For GaInSbAs (Cm), the pressure giving a lattice parameter c of 7.459 Å, to within 0.004 Å, was sought through a series of calculations with r2SCAN in VASP 6.6.1. At no setting other than 0, 0.5, 1, 1.5 and 2 GPa was a run possible.

The first run, at 2 GPa, gave 7.415 Å. The value so far was too low. Since pressure usually shortens the lattice parameters, the next run used 1.5 GPa, which gave 7.436 Å. The straight line through the two most recent results crossed the target near 0.95 GPa. At 1 GPa, the nearest available setting, the result was 7.457 Å. With this value inside the tolerance, the search was complete after three runs.